The task is to find the biaxial strain in the (001) plane that brings the volume per atom of W4Te3Se2S3 (Pm) to 23.454 Å³ within 0.050 Å³. To this end, calculations were performed with rev-vdW-DF2 in VASP 6.6.1. The available settings are limited to -1.5, 0, +1.5 and +3 %, and calculations at intermediate values are not possible.

The initial run was made at 0 % and produced 22.831 Å³.

Because stretching a crystal usually gives it more volume, a value that is too low indicates which side of the range to pursue. The run at +3 % was chosen on that basis and yields 23.458 Å³.

This lies within the tolerance of the target, and the search is concluded after two runs.

Between the runs, an interpolation places the exact value of 23.454 Å³ at about +2.98 %.